Finding the share of Ga replaced by In that sets the lattice parameter a of AlGa3P4 (Pmm2)

At which share of Ga replaced by In does the lattice parameter a of AlGa3P4 (Pmm2) reach 4.1309 Å, within 0.0100 Å? We answer this with PET-OMat-S calculations in UPET 0.3.1. Calculations exist for 0, 33.3, 50, 83.3 and 100 % and for no other settings.

A first calculation at 83.3 % returns 4.0864 Å. The value is too low, but the direction is not yet known. A second run at 33.3 % gives 3.9753 Å. Wrong direction. We switch to the other side, at 100 %, and obtain 4.1243 Å. The result meets the tolerance. We stop here.

The table below lists all runs in the order they were made.

```
share replaced (%)   a (Å)
83.3                4.0864
33.3                3.9753
100                 4.1243
```